We look for the share of Mg replaced by Ti that brings the elastic constant C44 of MgB2 (P6/mmm) to 106.8 GPa, allowing a tolerance of 10.0 GPa. The calculations use PBEsol in VASP. Calculations are available only at 0, 25, 75 and 100 %, so the answer has to be one of these settings.

Starting at 100 %, we find 275.9 GPa.
Starting from the end of the range gave a value that was too high. That leaves settings on one side only. With 75 % the result is 219.2 GPa.
A linear estimate based on the last two results gives about 25 %. The closest setting available is 25 %, and there the result is 109.9 GPa.
This lies within the tolerance, so 106.8 GPa counts as reached after three runs in total.